Which of 14 single layers has an ionisation energy of 7.7 eV, within 0.1 eV? The ionisation energy is calculated for one candidate at a time. The calculations use r2SCAN+D4 in VASP. A separate method was used for the structures. They were relaxed with PBE+D3(BJ) first.

Each candidate's band gap comes from an earlier calculation. The table gathers these values.

| candidate | band gap (eV) |
|---|---|
| Bi2Te3 | 1.37 |
| MgCl2 | 7.02 |
| MgAl2S4 | 2.59 |
| MgH2O2 | 4.05 |
| Bi2Se3 | 1.27 |
| CaHBr | 4.79 |
| Bi4BrCl3O4 | 3.07 |
| BiSbTe3 | 1.09 |
| BiSb3Te6 | 1.04 |
| Bi3SbTe6 | 1.21 |
| BiSb3Te4Se2 | 0.93 |
| Sb2Te3 | 0.96 |
| SI2O6 | 2.45 |
| Bi2S3 | 1.46 |

Earlier results for single layers show a trend. Those with a larger band gap mostly have a higher ionisation energy. This guides the choice.

The first calculation is for Bi2Se3. It gives an ionisation energy of 6.2 eV. That is too low. So the next crystal should have a larger band gap. The choice is Bi4BrCl3O4, with a band gap of 3.07 eV. It gives 7.7 eV. This is the crystal we were looking for.